# Adjustment of biaxial strain in the (0001) plane to reach the required mean nearest-neighbour distance of WMoSe2S2 (P3m1)

Objective: find the biaxial strain in the (0001) plane at which the mean nearest-neighbour distance of WMoSe2S2 (P3m1) reaches 2.512 Å, within 0.002 Å. Method: GFN1-xTB calculations in tblite. Runs are available only at the following settings: 0, +1.5, +3 and +4.5 %.

At 0 %, the first result is 2.476 Å. The current value is too low. Since stretching a crystal usually moves its atoms apart, the next run uses +3 %. It gives 2.500 Å. By a linear estimate, the target lies at about +4.5 %. Running at the nearest available setting, +4.5 %, gives 2.513 Å. The target of 2.512 Å is met within tolerance, and the search stops here.

All runs described above are listed below in the order in which they were made.

| strain (%) | mean nearest-neighbour distance (Å) |
|---|---|
| 0 | 2.476 |
| 3 | 2.500 |
| 4.5 | 2.513 |